The question is which pressure gives BaSrNb2O6 (P4/mmm) a lattice parameter a of 3.928 Å, within 0.006 Å. Runs at several settings with PBEsol in Quantum ESPRESSO 7.5 answer it. For reference, the available settings are 0, 5, 10 and 20 GPa, and no others.

Starting at 0 GPa, the calculation gives 4.045 Å. The current value is too high. From physics, pressure usually shortens the lattice parameters, so the search steps to 5 GPa. This gives 4.012 Å. A linear estimate based on the two most recent runs points to about 17.7 GPa. Running at the nearest setting, 20 GPa, gives 3.929 Å. The value is now close enough to 3.928 Å, and the search ends after three runs.